**A target ionisation energy among films that contain mercury**

We look for an ionisation energy of 5.90 eV, within 0.03 eV, among 14 films that contain mercury. The candidates are calculated one after the other with PBEsol, run in VASP 6.6.1. We start from values found in earlier calculations. The following table gives the mean nearest-neighbour distance for each candidate.

| candidate | crystal structure | film | mean nearest-neighbour distance (Å) |
|---|---|---|---|
| Hg4TeSeS2(010) | Cm | 4.3 Å | 2.52 |
| Cd4HgSe4S(11-20) | R3m | 6.4 Å | 2.56 |
| HgSe(10-10) | wurtzite | 7.5 Å | 2.59 |
| Mg3HgTe3S(11-20) | P3m1 | 6.7 Å | 2.62 |
| ZnHgS2(11-20) | P3m1 | 7.9 Å | 2.33 |
| CdHg2Te3(11-20) | P3m1 | 4.6 Å | 2.74 |
| CdHgS2(100) | Pca2_1 | 3.6 Å | 2.45 |
| MgHgTeSe(11-20) | P3m1 | 4.4 Å | 2.59 |
| MgHg2Te2S(11-20) | P3m1 | 8.9 Å | 2.59 |
| Hg2SeS(110) | – | 9 Å, S at the surface | 2.53 |
| HgCdTe2(11-20) | R3m | 6.9 Å | 2.77 |
| ScGaHgO4(11-20) | R3m | 8.3 Å | 1.98 |
| MgCd2HgSe4(010) | Cm | 10.7 Å | 2.58 |
| Cd2HgTe2Se(11-20) | P3m1 | 4.5 Å | 2.66 |

A trend from earlier results guides the choice. Among films that contain mercury, those whose mean nearest-neighbour distance is larger mostly have an ionisation energy that is lower.

The first candidate is Hg2SeS(110), which gives 5.52 eV. That is too low, so next we pick a crystal with a smaller mean nearest-neighbour distance: ZnHgS2(11-20), at 2.33 Å. It gives 5.92 eV. This is within the tolerance of the target, so this crystal is the one we were looking for.